Finding the share of Br replaced by I at which BeBr2 (Ibam) reaches a target band gap

The aim is to find the share of Br replaced by I at which BeBr2 (Ibam) has a band gap of 4.93 eV, within 0.06 eV. Each run is an LDA calculation in GPAW 26.7.0. Before these calculations, all structures were relaxed with PBE+D3(BJ). Only the settings 0, 25, 62.5, 75 and 100 % are available for runs.

The search begins at 62.5 %, which gives 4.12 eV.

Since one run cannot show the direction, and the value is below the target, the next run is at 0 %. It yields 4.95 eV.

This matches the target within tolerance. Two runs in total.

Between the runs, an interpolation puts exactly 4.93 eV at about 1.5 %.